This section determines, by PET-OMat-S calculations in UPET, the biaxial strain in the (001) plane that brings the in-plane stress of TiC (rock salt) to -9.6 GPa within 0.9 GPa. The set of permitted settings is restricted to -1.6, -0.8, +0.8 and +1.6 %.

Run 1: at -0.8 %, result -4.6 GPa. The current result is too high, and more stretching needs more tensile stress. The search therefore moves to -1.6 %. Result: -9.6 GPa. The tolerance is met, and no further runs are needed. The search took two runs.